### Looking through crystals that contain tantalum for a given formation energy

Among 9 crystals that contain tantalum, we want the one that reaches a formation energy of -1.09 eV/atom, within 0.03 eV/atom. We compute the formation energy with MACE-MPA-0 in MACE, one crystal after another.

Earlier calculations tell us the mean nearest-neighbour distance of all the candidates. Let us write them down.

```
candidate            mean nearest-neighbour distance (Å)
TaAs (NiAs type)                                   2.612
Ti3Ta2CuPt4 (P4mm)                                 2.777
TaNb2N3 (Cmcm)                                     2.206
TaNbRu2 (Pmmm)                                     2.759
HfTaN (Pm)                                         2.188
TaSiGe (P4mm)                                      2.711
Ta3WC4 (C2/m)                                      2.192
Zr2HfTaNb4W4 (Pmm2)                                2.856
TiTaAl3Co3 (Pmm2)                                  2.562
```

For crystals that contain tantalum, earlier results tell us something useful: when the mean nearest-neighbour distance is larger, the formation energy is mostly higher too. So we let the mean nearest-neighbour distance steer the search.

The first candidate is Ta3WC4, which gives -0.44 eV/atom. The result is above the target, so we go for a smaller mean nearest-neighbour distance. With HfTaN, at 2.188 Å, we get -1.10 eV/atom. That matches what we want, so this crystal is our answer.